Target volume per atom for Zn2HgSe3 (Immm) and the pressure that yields it

Target: a volume per atom of 18.2 Å³ for Zn2HgSe3 (Immm), within 0.1 Å³. The pressure is varied. Runs use PET-OMAD-S in UPET 0.3.1. Runs are available only at 0, 2.5, 5 and 7.5 GPa.

The first run is at 0 GPa. It gives 19.9 Å³. The value so far is too high. Since pressure lowers the volume per atom, the next setting is 5 GPa. It gives 18.7 Å³. The last two runs, joined by a straight line, point to about 7.1 GPa. The closest available setting is 7.5 GPa, which gives 18.3 Å³. This meets the target of 18.2 Å³. No further runs.

The table below gives every run described above, in order.

| pressure (GPa) | volume per atom (Å³) |
|---|---|
| 0 | 19.9 |
| 5 | 18.7 |
| 7.5 | 18.3 |